At which biaxial strain in the (001) plane does the band gap of GaP (zinc blende) come to 2.168 eV, within 0.010 eV? Calculations with HSE06@PBE, carried out in GPAW, are used to answer this. Before these calculations, the structures were relaxed with PBEsol. Runs are possible at 0, +0.5, +1 and +1.5 %, and at no intermediate or other setting.

A first run is made at +1.5 %. It gives 1.996 eV. The first run, at the extreme setting, gave a value that was too low, which leaves only one direction open. The run at +0.5 % comes next and yields 2.164 eV. This is within the tolerance, and the search ends here.